r2SCAN calculations in VASP locate the thickness of a film with (0001) faces that gives Na3Bi (P6_3/mmc) an electron affinity of 2.36 eV, within 0.01 eV. The setup permits calculations at 4.8, 9.6, 14.4 and 19.2 Å and at no other settings.

The first run, at 14.4 Å, gives 2.39 eV.

That is too high, and one run does not show which way to go, so the second run uses 9.6 Å. It gives 2.36 eV.

That result meets the tolerance, and the search ends after two runs.